### Finding the right thickness of a film with (001) faces for a chosen electron affinity in AgCl (rock salt)

At which thickness of a film with (001) faces does the electron affinity of AgCl (rock salt) reach 4.511 eV, within 0.004 eV? Calculations with PBE in GPAW can answer this. Runs were possible at a fixed set of settings only. These were 8.4, 11.2, 14 and 16.8 Å.

We start at 8.4 Å. The result is 4.442 eV. The first run sat at one end of the range of settings, and its value was too low. That leaves only settings on one side. The next run uses 11.2 Å. It gives 4.509 eV. This is close enough to the target of 4.511 eV. The search stops after two runs.